Volume per atom of Pb8Te7Se (C2/m) as a function of strain along [010] under uniaxial stress

At which strain along [010] under uniaxial stress does the volume per atom of Pb8Te7Se (C2/m) come to 34.33 Å³? The answer is found by calculations with PET-MAD-S 1.6 in UPET. A deviation of up to 0.02 Å³ is accepted. Runs are possible only at the following settings: -1.6, -0.8, 0, +0.8 and +1.6 %.

The first run is at -0.8 %. It gives 34.36 Å³.

The value so far is too high. Since stretching a crystal usually gives it more volume, the next setting is taken from the side this points to. That setting is -1.6 %. It gives 34.27 Å³.

Between -1.6 % and -0.8 % there is no further setting to try. The target of 34.33 Å³ falls between their two results, but both miss the tolerance. The best available setting is -0.8 %, which gives 34.36 Å³. A linear estimate puts the target at roughly -1.07 %.